We calculate the density of 15 crystals of space group P3m1 one by one with r2SCAN in the unnamed plane-wave code until one reaches 5.022 g/cm³ within 0.200 g/cm³. The table below lists the mean atomic mass of each candidate, which is already known.

| candidate | mean atomic mass (u) |
|---|---|
| InBPN | 42.7 |
| LiCoIrSi | 71.5 |
| MgCd2O3 | 49.5 |
| SiPb5C2 | 136.0 |
| AuBSe2 | 91.4 |
| HgZnTe2 | 130.3 |
| TiRu2MoN4 | 50.2 |
| Al6AsPN4 | 27.0 |
| TiTaSi2C4 | 41.6 |
| Al2CuPt | 78.1 |
| Hf3Al2WC2 | 99.7 |
| BaSr4Ta2Nb2O15 | 53.1 |
| HfCdN2 | 79.7 |
| ZrTiMo2N4 | 48.4 |
| Zn3CdSe2S2 | 66.3 |

For crystals of space group P3m1, earlier results show that the density mostly rises with the mean atomic mass, with a higher mean atomic mass giving a higher density. This steers the search. The first candidate is Al2CuPt, and its density comes out at 8.989 g/cm³. To bring the value down, we take Al6AsPN4, a crystal with a lower mean atomic mass of 27.0 u. The result is 3.310 g/cm³. A linear estimate from the last two results suggests a mean atomic mass of roughly 42.4 u. The closest remaining candidate is InBPN, with 42.7 u, whose calculation yielded 5.101 g/cm³. The result identifies this crystal as the one sought, which completes the search.